Which of these 10 crystals of space group I4/mmm has a maximum zone-centre phonon frequency without LO shift of 332.84 cm⁻¹, within 20.00 cm⁻¹? Each candidate is calculated in turn, with SevenNet-l3i5 in SevenNet.

The table lists the volume per atom of each candidate. The values come from earlier calculations.

```
candidate  volume per atom (Å³)
In4Cu                      23.8
Ge2SnS3                    22.3
Al3Mo                      15.2
MoSi2                      13.6
CaNi2Si2                   15.4
Sr2AgO4                    15.2
Ag3W                       17.4
Mg3Zn2S5                   17.5
Sc3In2N5                   12.1
Ti3C2N                     10.1
```

The choice rests on earlier results for crystals of space group I4/mmm. In these, the maximum zone-centre phonon frequency without LO shift mostly falls as the volume per atom rises.

Start with Ge2SnS3. Result: 224.59 cm⁻¹. The last result is too low. So a crystal with a smaller volume per atom is next: Mg3Zn2S5, with 17.5 Å³. It gives 283.79 cm⁻¹. The last two results define a straight line. It meets the target near a volume per atom of 13.5 Å³. Closest left: MoSi2, at 13.6 Å³, giving 464.82 cm⁻¹. A straight line through the last two results puts the target at a volume per atom of about 16.4 Å³. Of the candidates left, CaNi2Si2 comes nearest, at 15.4 Å³. It gives 343.22 cm⁻¹. The tolerance is met, so this is the crystal we wanted.